Our target is a density of states near the Fermi level of 1.010 states/eV per atom for FeNiPt2 (Pmm2), within 0.009 states/eV per atom, and the setting to vary is the share of Pt replaced by Co. Each run is a PBE calculation in FLEUR. The structures used here come from an earlier relaxation with PBEsol, a different method from the one used for the values. The choice is limited, as the calculations can be carried out only at 0, 25, 50, 75 and 100 %.

The first run, at 25 %, gives 0.926 states/eV per atom. The result lies below the target. To learn which way to move, we need a second point, so the next run is at 75 %. It comes out at 1.014 states/eV per atom. That lies within the tolerance, and no further runs are needed. If we interpolate between the runs, the setting for exactly 1.010 states/eV per atom is about 72.7 %.